Searching among crystals of space group P3m1 for a chosen Debye temperature

Which of 12 crystals of space group P3m1 reaches a Debye temperature of 576.1 K, within 10.0 K? We compute candidates one by one using PBEsol in the unnamed plane-wave code.

Earlier calculations supply the volume per atom of the candidates. They appear in the following table.

```
candidate	volume per atom (Å³)
InAu2Pd	17.489
MgZn5Se2S4	20.787
Ga3AsPN	17.880
Al3SbAs2	24.866
Hf2CrCN2	10.680
MgZnSeS	22.529
Ta3NbN2	13.263
HfNbN	14.214
MgGeAsN	17.892
Zr3TiRe8	16.791
TiMoGe	16.127
MgHg2Te3	34.124
```

Within crystals of space group P3m1, earlier results show that a larger volume per atom mostly means a lower Debye temperature. The search relies on this rule for these crystals only. First candidate: InAu2Pd. Its Debye temperature comes out at 169.2 K. That is too low, so we move to a crystal with a smaller volume per atom: Hf2CrCN2, at 10.680 Å³. It gives 574.0 K. This crystal is the one the search looks for, so it stops here.